This search looks for the share of Sb replaced by Bi that gives Ge2Sb2Te5 (Cm) a lattice parameter b of 6.043 Å, with a tolerance of 0.005 Å. All runs use PBE in CP2K 2026.2. The available settings are limited to 0, 25, 50, 75 and 100 %.

The search starts at 100 %, which gives 6.138 Å. The starting setting lay at the limit of the range, and its value exceeded the target. All remaining candidates lay on one side of it. 50 % was tried next and gave 6.085 Å. A linear estimate points to roughly 10 %, so the next run is at the nearest setting, 0 %. It gives 6.032 Å. With the target between the values at 0 % and 50 %, the run at 25 % comes next and gives 6.058 Å. Settings 0 % and 25 % are next to each other and their results enclose the target of 6.043 Å. Neither is close enough. The closer of the two is 0 %, at 6.032 Å. On a straight line between them, the target lies near 11 %.